The aim here is to find the thickness of a film with (010) faces at which the ionisation energy of Na3ScCl6 (P2_1/c) equals 6.71 eV to within 0.02 eV. The calculations use PBE as implemented in the unnamed code. Calculations are available only at 3.6, 7.2, 10.8 and 14.4 Å.

Beginning at 14.4 Å, the calculation returns 7.11 eV. A value that is too high at the extreme setting of the range leaves only one direction open. The search continued with 7.2 Å and obtained 7.03 eV.

The last step went in the right direction but not far enough, so the next run is made further on, at 3.6 Å. It gives 6.72 eV. This meets the target 6.71 eV within the tolerance, and no further run is needed.